# Adjusting biaxial strain in the (001) plane to obtain a given in-plane stress for LiCr2InF8 (I422)

The question is at which biaxial strain in the (001) plane the in-plane stress of LiCr2InF8 (I422) reaches 2.67 GPa, within 0.30 GPa. I answer it with PBE calculations in VASP. The protocol allows runs at -2.4, -1.2, +1.2 and +2.4 % and at no other settings.

The first run, at -1.2 %, gives -1.59 GPa. So far the value is too low. It is known that more stretching needs more tensile stress. I therefore choose +1.2 % as the next setting and obtain 1.37 GPa.

Drawing a straight line through the last two runs puts the target at roughly +2.3 %. I take +2.4 %, the nearest available, and get 2.57 GPa. This is within the tolerance, so I stop here.